### Which pressure gives AuSn (NiAs type) the wanted lattice parameter c

At what pressure does the lattice parameter c of AuSn (NiAs type) come to 5.527 Å within 0.001 Å? I determined this with PET-OMAD-S calculations in UPET. The available runs cover 0, 0.5, 1, 1.5 and 2 GPa and nothing in between.

Starting at 0 GPa, I obtain 5.551 Å. With the value too high, I used what is known from physics: pressure usually shortens the lattice parameters. That pointed me to 1 GPa, and the run gave 5.537 Å.

A linear estimate gives about 1.71 GPa. The nearest available setting is 1.5 GPa, and there the value is 5.530 Å. The last step went the right way but not far enough, so I go further, to 2 GPa. It gives 5.523 Å. This search has no successful setting. Between the neighbouring settings 1.5 GPa and 2 GPa the result passes the target of 5.527 Å, but neither run lands within the tolerance. I record 1.5 GPa, at 5.530 Å, as the closest. A straight line between the two results crosses the target at about 1.71 GPa.